For MnFeNiPd (Pmmm), we searched for the strain along [010] under uniaxial stress that brings the transverse strain to 0.502 %, allowing a deviation of 0.050 %, using PET-OMat-S as implemented in UPET. Runs are available at -2, -1, +1 and +2 % and at no other settings.

At +2 %, the starting point, the result is -0.471 %.

The value so far is too low. Since a crystal that is stretched in one direction usually shrinks across it, the next run moved to +1 %, which gave -0.280 %.

Following a straight line through the two most recent runs, we expect the target around -3.1 %. At -2 %, the nearest available setting, we obtain 0.470 %.

That result lies within the tolerance, and no further runs were needed. The search took three runs in total.